### Finding the strain along [100] under uniaxial stress that brings TiAl (P4/mmm) to a chosen transverse strain

At which strain along [100] under uniaxial stress does the transverse strain of TiAl (P4/mmm) reach 0.6 %, within 0.1 %? Calculations with MACE-MPA-0 in MACE answer this. Each candidate setting must come from this list: -2, -1, +1 and +2 %.

Starting at +2 %, we get −0.6 %.

The current value is too low. It is known that a crystal that is stretched in one direction usually shrinks across it, so the search shifts to −1 % and finds 0.3 %.

Drawing a straight line through the two latest points puts the target near −2.0 %. At −2 %, the nearest setting we can use, the value is 0.6 %.

This result lies close enough to the target of 0.6 %, and the search ends after three runs.